Our target is a density of 6.085 g/cm³ for ZrO2 (Pca2_1), within 0.006 g/cm³. We vary the strain along [001] under uniaxial stress and calculate each setting with PET-OMAD-S in UPET. At present the workflow accepts just the settings -1.2, 0, +1.2 and +2.4 %.

We start at -1.2 % and get 6.127 g/cm³. The result so far is too high. Since stretching a crystal usually lowers its density, the search moves to 0 %, which gives 6.084 g/cm³. The result matches 6.085 g/cm³ within the tolerance, and the search stops after two runs. An interpolation between the runs puts the exact value of 6.085 g/cm³ at about -0.03 %.